The target is a band gap of 4.400 eV for ThGeO4 (I4_1/a). A deviation of up to 0.005 eV is acceptable. We change the thickness of a film with (001) faces and calculate with r2SCAN in VASP. Keep in mind that only a few settings are available. They are 5.7, 8.6, 11.5 and 14.3 Å.

Our starting point is 14.3 Å. There the calculation gives 4.503 eV. The first run sat at one end of the range of settings, and its result came out too high. That leaves settings on one side only. The next run, at 11.5 Å, gives 4.498 eV. The direction was correct, but the step was too small. So we try 8.6 Å. The result is 4.495 eV. The result got closer to the target. It still has not reached it. We go on to 5.7 Å and get 4.401 eV. The result is close enough to the target of 4.400 eV. We can stop the search now.